A search was made among 10 crystals that contain indium for an elastic constant C12 of 38.1 GPa, within 4.0 GPa, with each candidate calculated in turn using PBEsol in Quantum ESPRESSO 7.5. Earlier calculations had already provided the formation energy for each candidate, as shown below.

| candidate | structure | formation energy (eV/atom) |
|---|---|---|
| LiInC | half-Heusler | 0.399 |
| AlIn4SbP4 | I-4 | −0.228 |
| YInCu2 | Heusler | −0.353 |
| In2CdSe4 | I-4 | −0.535 |
| Al2InAsP2 | P3m1 | −0.386 |
| Sc2AlInN4 | P3m1 | −1.207 |
| ScAl2InO6 | P-3m1 | −2.858 |
| Y2ScInN4 | R-3m | −1.408 |
| Ga2InCuO4 | P-6m2 | −1.453 |
| AlInAsP | P3m1 | −0.331 |

The choice of candidates was guided by earlier results for crystals that contain indium, in which the elastic constant C12 was mostly lower where the formation energy was higher.

The first candidate was Ga2InCuO4, whose elastic constant C12 came out as 91.3 GPa. To lower the result, a candidate with a higher formation energy was selected, namely YInCu2 (−0.353 eV/atom). It gave 77.1 GPa. As the value exceeded the target, the next candidate was LiInC, whose formation energy was higher at 0.399 eV/atom. The result was 29.6 GPa. As the value fell short of the target, the next candidate was AlIn4SbP4, whose formation energy was lower at −0.228 eV/atom. The result was 43.2 GPa. After four runs, the search was closed without a result. The rule that guided it, applied to the values already obtained, called for a formation energy between −0.228 eV/atom and 0.399 eV/atom. No candidate that remained untried fell within these bounds, and the nearest value found was 43.2 GPa, for AlIn4SbP4.